At which biaxial strain in the (10-10) plane does the mean nearest-neighbour distance of AlGa2As3 (P3m1) come to 2.417 Å, to within 0.002 Å? This is answered here by PET-OMAD-S calculations using UPET. Only the settings -2.4, -1.6, -0.8 and 0 % can be used for runs.

The initial run is carried out at 0 % and gives 2.453 Å. Because stretching a crystal usually moves its atoms apart, a value that is too high indicates on which side the search should continue. Accordingly, -0.8 % is tried next, and 2.442 Å is obtained. From a straight line through the two latest points, the target is expected at about -2.62 %. A run at -2.4 %, the nearest possible setting, gives 2.418 Å. The tolerance is met, and no further runs are needed. In all, three runs were made.